**Surface energy among films that contain zinc**

Task: pick out, from 12 films that contain zinc, one with a surface energy of 0.566 J/m² (within 0.040 J/m²). The surface energy comes from PET-OMat-S+D3(BJ) runs in UPET, one crystal per run. Earlier calculations give the mean nearest-neighbour distance of each candidate. They are listed below.

\begin{tabular}{lrrr}
\hline
candidate & crystal structure & film & mean nearest-neighbour distance (Å) \\
\hline
ZnO(10-10) & wurtzite & 5.6 Å & 1.894 \\
Mg2Zn3SnSe3S3(10-10) & P31m & 6.0 Å & 2.397 \\
MgZn3O4(11-20) & P3m1 & 8.1 Å & 1.939 \\
Mg2Zn4Te3S3(010) & Cm & 18.5 Å & 2.415 \\
SrZnO2(001) & Pnma & 16.9 Å & 2.094 \\
MgZn2Cd2Te5(11-20) & R3m & 4.5 Å & 2.663 \\
ZnHg2SeS2(11-20) & P3m1 & 4.2 Å & 2.410 \\
ZnGeP2(110) & I-42d & 3.9 Å & 2.272 \\
ZnTe(11-20) & wurtzite & 12.8 Å & 2.610 \\
Zn2CuAs2O8(001) & P-1 & 12.6 Å & 1.772 \\
MgZn2S3(11-20) & R3m & 3.8 Å & 2.284 \\
Zn4SeS3(11-20) & P3m1 & 9.6 Å & 2.312 \\
\hline
\end{tabular}

Earlier work on films that contain zinc helps here. In those crystals, the surface energy mostly falls as the mean nearest-neighbour distance rises. So we pick candidates accordingly.

The first candidate is ZnTe(11-20). Its surface energy comes out at 0.416 J/m².

The result is below the target. We move to Mg2Zn4Te3S3(010), with a smaller mean nearest-neighbour distance of 2.415 Å. Its result is 0.289 J/m².

This goes the wrong way. Mg2Zn4Te3S3(010) breaks the rule of thumb, which shows that the mean nearest-neighbour distance alone does not decide. The search continues. A smaller mean nearest-neighbour distance should bring the value up. So we try ZnGeP2(110), at 2.272 Å. The result is 0.870 J/m².

The last two results, joined by a straight line, point to a mean nearest-neighbour distance of roughly 2.347 Å. Next: Zn4SeS3(11-20) (2.312 Å), result 0.576 J/m².

This is the crystal we were looking for.